Using MACE-MPA-0+D3(BJ) in MACE, we determined the biaxial strain in the (0001) plane required for the in-plane stress of Si3N4 (P6_3/m) to equal 11.88 GPa within 1.00 GPa. Runs are available at -2.4, -1.2, +1.2 and +2.4 % and at no other settings.

The first calculation, at -1.2 %, gave -6.68 GPa. It is known that more stretching needs more tensile stress. With the current value too low, the search moved to +2.4 %, where the result was 12.36 GPa. With this value inside the tolerance, the search was concluded. Interpolating the results, a value of exactly 11.88 GPa would be expected at approximately +2.31 %.